# Tuning the distance to the site's neighbours of Zr5Te4 (I4/m) by share of Zr replaced by Ta

The aim was to find the share of Zr replaced by Ta at which the distance to the site's neighbours of Zr5Te4 (I4/m) came to 3.0916 Å, within 0.0003 Å. The runs used HSE06 in the unnamed plane-wave code. Only a fixed set of settings was available for the simulations: 0, 4, 6.67 and 10 %.

The initial run was made at 0 % and gave 3.1340 Å.

An extreme setting opened the search and produced a value above the target. The next step therefore went the only way left, to 4 %, where the result was 3.0917 Å. This result fell within the tolerance, so no further runs were needed. In all, the search took two runs.